Can one of 12 crystals of space group Pm reach a band gap of 0.71 eV? A match within 0.03 eV counts. We test candidates one after another with LDA, run in GPAW 26.7.0. Before these calculations, the structures had been relaxed with r2SCAN+rVV10. We already know the mean atomic mass of all candidates. Here it is.

```
candidate,mean atomic mass (u)
Ta3WTe7Se,141.6
WMo3Te7Se,120.3
Ge4TeSe2S,76.0
SnSeS,76.6
Mo4TeSe3S4,73.0
Pb4TeSeS2,137.4
Pb4TeSe2S,143.3
Sn4TeSe2S,99.1
ReMo3Te4Se4,108.4
WMo3Te3Se3S2,96.3
Pb4Te2SeS,149.4
Sn4TeSe3S4,80.6
```

Earlier results give a useful hint, at least for crystals of space group Pm. The mean atomic masses and band gaps mostly move in opposite directions. So a candidate with a higher mean atomic mass likely has a smaller band gap.

1. For Pb4Te2SeS, the first candidate, the band gap is 0.50 eV.
2. That is too low. So the next crystal should have a lower mean atomic mass. We pick WMo3Te7Se, with 120.3 u. It gives 0.00 eV.
3. This goes the wrong way. WMo3Te7Se did not follow the trend, which shows that the mean atomic mass alone does not decide. We continue. To bring the value up, we need a lower mean atomic mass. Mo4TeSe3S4 has 73.0 u and gives 0.73 eV.

This crystal is the one that was sought, and the search stops.